The search concerns 10 crystals that contain titanium, of which one with a density of 4.2 g/cm³ (within 0.1 g/cm³) is wanted. Each density is calculated separately with PBE+D3(BJ) in VASP. The mean atomic mass of each candidate is already known and is listed below.

```
candidate   structure  mean atomic mass (u)
Zr3TiSe6S2         Pm                 71.62
Ti2TeS3          P3m1                 53.25
TiPI             P3m1                 68.58
TiVTe4           P2/m                101.53
ZrTiS4          P-3m1                 44.56
Ti2TaSe2S4      P-3m1                 62.54
ZrTiN2Cl2        Pmm2                 39.67
ZrTi2Se5S        P3m1                 68.21
ZrTiSeS3         P3m1                 52.37
TiWSeS3            Cm                 67.81
```

Among crystals that contain titanium, a higher density is mostly seen where the mean atomic mass is higher, according to earlier results. This guides the selection. For ZrTiS4, taken first, the density is found to be 3.7 g/cm³. Too low a value is obtained, so the search moves to a higher mean atomic mass. For Ti2TeS3, with 53.25 u, the result is 4.4 g/cm³. A straight line through the last two results places the target at a mean atomic mass of about 50.77 u. Of the remaining candidates, ZrTiSeS3 comes nearest (52.37 u) and gives 4.2 g/cm³. The crystal sought is thus found after three runs.